We look for an electron affinity of 2.181 eV, within 0.090 eV, among 10 films with (11-20) faces. Each candidate is calculated in turn with LDA in Quantum ESPRESSO 7.5. Before these calculations, the structures had been relaxed with r2SCAN.

The table below collects the band gap for every candidate, as found in earlier calculations.

| candidate | crystal structure | film | band gap (eV) |
|---|---|---|---|
| HgCdTe2(11-20) | P3m1 | 4.6 Å | 1.792 |
| Ca2BrN(11-20) | R-3m | 7.3 Å | 1.188 |
| GaHgSbTe(11-20) | R3m | 11.1 Å | 0.521 |
| SiGe(11-20) | wurtzite | 11.9 Å, H-capped | 1.087 |
| InAlN2(11-20) | R3m | 9.9 Å | 0.853 |
| Li2HCl(11-20) | R-3m | 15.0 Å | 3.480 |
| ScAl2InN4(11-20) | P3m1 | 8.3 Å | 1.438 |
| ZnHgTeSe(11-20) | R3m | 4.3 Å | 1.491 |
| CsClO3(11-20) | R3m | 6.3 Å | 5.295 |
| AlInSbP(11-20) | R3m | 10.7 Å | 0.727 |

Earlier results for films with (11-20) faces show that those with a larger band gap mostly have a smaller electron affinity. This guides the choice of the next candidate.

The first candidate is ZnHgTeSe(11-20), with an electron affinity of 4.138 eV.

Above the target. Next is Li2HCl(11-20), with a band gap of 3.480 eV, which is larger. The calculation gives 2.131 eV.

This crystal is the one that was looked for, so the search stops here.